The aim is to find which of 11 crystals that contain magnesium has a minimum direct gap of 3.891 eV, within 0.100 eV. The minimum direct gap is calculated with revTPSS in VASP, one candidate at a time. Before these calculations, all structures were relaxed with PBE.

Each candidate's mean atomic mass, which is already available, is given in the table below.

```
candidate  structure  mean atomic mass (u)
MgO2            Pa-3                  18.8
Mg2SiSnN4         C2                  31.4
Mg3ZnO4        Pm-3m                  25.3
Mg2ZrGeO6         R3                  30.8
MgZnO2          R-3m                  30.4
MgZn5O6           R3                  37.3
MgSn2O3         P3m1                  51.6
MgZrAl2O6        R32                  26.5
ScAlMgO4         R3m                  22.9
MgZn2O3         P3m1                  33.8
Mg3Ga2N4        C2/c                  29.8
```

Previous work on crystals that contain magnesium indicates that a higher mean atomic mass usually accompanies a smaller minimum direct gap. This relation helps decide which candidate to try next.

For MgSn2O3, the first candidate, the result is 0.522 eV.

To raise the value toward the target, we move to a lower mean atomic mass with Mg2ZrGeO6, whose mean atomic mass is 30.8 u. Its result is 3.958 eV.

This is the crystal the search was looking for, so no further candidates need to be checked.